Finding the biaxial strain in the (100) plane that gives Mg3BN3 (P4/mmm) its target maximum zone-centre phonon frequency without LO shift

This memo tracks a search: for Mg3BN3 (P4/mmm), what biaxial strain in the (100) plane brings the maximum zone-centre phonon frequency without LO shift to 1807.6 cm⁻¹ within 2.0 cm⁻¹? Each run uses HSE06 in VASP. For this study, runs are limited to -0.75, 0, +0.75 and +1.5 %, with nothing in between.

First up is 0 %, giving 1796.7 cm⁻¹. Since the result is too low and a single run gives no direction, we add a run at -0.75 %, which gives 1808.7 cm⁻¹. That result is within the tolerance, which wraps up the search after two runs.